At what pressure does the lattice parameter c of LaVO4 (I4_1/amd) come to 6.501 Å, within 0.002 Å? This is answered by calculations with r2SCAN, carried out in the unnamed plane-wave code. The settings covered by the runs are 0, 1.5, 3 and 4.5 GPa. No other settings can be checked with this data.

The first run, at 0 GPa, gives 6.543 Å. The value so far is too high. Since pressure usually shortens the lattice parameters, the next run uses 1.5 GPa, which gives 6.530 Å. A linear estimate from the last two runs gives about 4.8 GPa. The next run is therefore at 4.5 GPa, the nearest available setting, and the result is 6.502 Å. The result is within the tolerance, so the search stops here.